Which of 12 crystals of space group C2/m has a formation energy of -2.782 eV/atom, within 0.090 eV/atom? To answer this, we calculate the formation energy of one candidate after another with PBEsol in the unnamed code. The table below lists the mean nearest-neighbour distance of the candidates, as obtained in earlier calculations.

```
candidate	mean nearest-neighbour distance (Å)
Sc3Ga4InO12	1.9661
ScAlGa6N8	2.0636
TiSi3O8	1.7877
Cd3Se4	2.5944
SnSiO4	1.6958
Zr4VCr2N7	2.1344
ZrMo3N4	2.0936
Hf2Nb4C3	2.1782
In3Ag5O4	2.2797
Sc2Ga2InN5	2.1557
YScN2	2.2828
TaAg5	2.7875
```

For crystals of space group C2/m, earlier results indicate that the formation energy is mostly higher where the mean nearest-neighbour distance is larger. The choice of candidate is guided accordingly. The first candidate is TaAg5. Its formation energy comes out as 0.181 eV/atom. The result exceeds the target. We therefore turn to TiSi3O8, whose mean nearest-neighbour distance is smaller at 1.7877 Å, and obtain -2.811 eV/atom. This meets the requirement, and the search is complete after two runs.